We want the pressure at which Ni4SiGe3 (Pm) has a volume per atom of 12.32 Å³. A tolerance of 0.02 Å³ is allowed. The runs use PET-OMAD-S in UPET. Runs are possible only at 0, 1.5, 3 and 6 GPa.

Starting at 0 GPa gives 12.78 Å³. We try 1.5 GPa next, because the value is too high and pressure lowers the volume per atom. The run gives 12.66 Å³. From the last two runs, a linear estimate gives about 5.8 GPa. The closest setting we can use is 6 GPa. This gives 12.33 Å³. This is within the tolerance. The search ends after three runs.